Using PBE in GPAW, we determine at which biaxial strain in the (001) plane the maximum atomic spin moment of MnZn3 (P4/mmm) comes to 2.836 μB, within 0.007 μB. The data set covers the settings -0.8, 0, +0.8 and +1.6 % and no others.

At 0 %, the starting point, the result is 2.791 μB. That lies too low. To learn which way the value moves, a second run is made at +1.6 %. It gives 2.881 μB. Drawing a straight line through the last two points gives about +0.80 % for the target. The nearest setting we can use is +0.8 %. It gives 2.836 μB. Since this lies within the tolerance, the search is finished.